**Searching over the biaxial strain in its plane for a chosen band gap of GeSb2S4 (single layer)**

Here the goal is a band gap of 0.38 eV for GeSb2S4 (single layer), within 0.01 eV, and the setting to vary is biaxial strain in its plane. All runs use r2SCAN in GPAW. The crystal structures had been relaxed with PBEsol before these calculations. Keep in mind that calculations could only be done for -1, -0.5, 0, +0.5 and +1 %.

Starting at 0 %, the result is 0.31 eV. The result falls short, but one point can't tell which way to move. At -1 %, the second run gives 0.44 eV.

Linearly, the last two runs point to about -0.54 %. I used -0.5 %, the nearest setting, and got 0.38 eV. Close enough: the result is within tolerance, and three runs were needed in total.

Below is each run mentioned above, listed in the order it was made.

```
strain (%)  band gap (eV)
0                    0.31
-1                   0.44
-0.5                 0.38
```